Among 11 crystals of space group P3m1, one is sought whose maximum zone-centre phonon frequency without LO shift lies within 20 cm⁻¹ of 714 cm⁻¹. Candidates are calculated one after the other, using PBEsol in the unnamed plane-wave code.

Earlier calculations give the volume per atom of each candidate. They are listed below.

| candidate | volume per atom (Å³) |
|---|---|
| Ti3AlN4 | 11.5 |
| TaAlCN | 12.4 |
| GaIn2As3 | 26.4 |
| HfMnN2 | 10.7 |
| GaAgO2 | 11.5 |
| LiCuIBr | 25.8 |
| HfTa2CN2 | 11.0 |
| Zn5HgTe5S | 27.4 |
| Cd6TeSeS4 | 26.7 |
| Al3Ga2InP6 | 21.1 |
| Pb3TeSeS | 29.0 |

Earlier results for crystals of space group P3m1 show that a larger volume per atom mostly goes with a lower maximum zone-centre phonon frequency without LO shift. This guides the choice of candidates. Cd6TeSeS4 is calculated first. It gives 289 cm⁻¹. Below the target. The search turns to HfTa2CN2, whose volume per atom is 11.0 Å³, a smaller value. Its result is 652 cm⁻¹. The result is below the target. The next candidate should have a smaller volume per atom. HfMnN2, at 10.7 Å³, gives 713 cm⁻¹. That is close enough to 714 cm⁻¹. This crystal is the one looked for.